Which of 11 crystals that contain zinc has a minimum direct gap of 1.459 eV, to within 0.090 eV? We calculate the minimum direct gap for one candidate at a time, using vdW-DF-cx in SIESTA 5.4.2.

We can make use of the mean atomic mass, which is known for every candidate and given in this table.

```
candidate     structure  mean atomic mass (u)
ZnSe           wurtzite                 72.18
MgZn3O4            Amm2                 35.56
ZnBe3Te2S2          R3m                 51.47
ZnCdSe2             R3m                 83.93
ZrZn4Si2GeN8         P1                 37.10
ZnO            wurtzite                 40.69
ZnSiO3             Amm2                 28.29
ZnS                 R3m                 48.72
Mg4ZnCdAs4           Pm                 57.47
Mg3Zn4Se4S3        Imm2                 53.32
ZnS            wurtzite                 48.72
```

A helpful pattern from earlier results on crystals that contain zinc is that a higher mean atomic mass usually comes with a smaller minimum direct gap. We follow it when choosing.

1. The first candidate is ZnS (R3m). Its minimum direct gap comes out as 2.369 eV.
2. The result is above the target, so the next candidate should have a higher mean atomic mass. We choose ZnSe, with 72.18 u, and get 1.397 eV.

That falls within the tolerance, so the search among the crystals is complete.